**Search over pressure for a wanted lattice parameter c of PtSn2Se6 (P-3m1)**

Runs with PBE+D3(BJ) in GPAW were made to find the pressure at which PtSn2Se6 (P-3m1) had a lattice parameter c of 15.617 Å, within 0.070 Å. Calculations could be carried out only at 0, 1.5, 3, 4.5 and 6 GPa.

A first calculation was made at 0 GPa. The result was 16.723 Å. At this point the result was too high. It is known that pressure usually shortens the lattice parameters. The search therefore moved to 1.5 GPa, which gave 16.224 Å. Following a straight line through the last two points, the target was expected at about 3.3 GPa. The next run, at 3 GPa, gave 15.882 Å. A linear estimate from the last two runs put the target at about 4.2 GPa, so the next run was made at the nearest available setting, 4.5 GPa. It gave 15.604 Å. The result lay close enough to the target of 15.617 Å, so the search stopped here.